The task is to find which of 11 crystals that contain indium has a minimum direct gap of 0.52 eV, within 0.07 eV. For this, the minimum direct gap of one candidate after another is calculated with r2SCAN, using VASP 6.6.1. The structures were not relaxed in these calculations. They had already been relaxed with PBEsol. The mean atomic mass of each candidate is already known and is listed in the following table.

\begin{tabular}{lrr}
\hline
candidate & structure & mean atomic mass (u) \\
\hline
AlGaIn2S6 & R3 & 51.9 \\
Ga4InAs5 & R3m & 76.8 \\
ScInCu2O4 & P2/m & 43.9 \\
Al2GaInN4 & Cm & 36.8 \\
AlInCdO4 & R3m & 45.5 \\
Al3In4As4P3 & R3m & 66.6 \\
Y2ScInN4 & R3m & 49.2 \\
AlIn2AsP2 & Cm & 65.6 \\
Al5InN6 & P2/m & 27.8 \\
ScGa2InN4 & R3m & 44.4 \\
GaInP2 & P3m1 & 61.6 \\
\hline
\end{tabular}

For crystals that contain indium, the mean atomic mass and the minimum direct gap have mostly moved in opposite directions in earlier results: a higher mean atomic mass went with a smaller minimum direct gap. The next candidate is chosen on this basis.

To begin with, the minimum direct gap of Al5InN6 is calculated. It is 4.35 eV. A higher mean atomic mass should bring the value down, so Ga4InAs5 is chosen, with 76.8 u. Its result is 0.44 eV. The value is too low. The next candidate is therefore Al3In4As4P3, whose mean atomic mass of 66.6 u is lower, and 0.98 eV is found for it. Here a search is seen to end without a result. The guiding rule and the values obtained so far suggest that the wanted mean atomic mass lies between 66.6 u and 76.8 u. However, no remaining candidate has a mean atomic mass in this window, so no further run is made. The closest value, 0.44 eV, belongs to Ga4InAs5.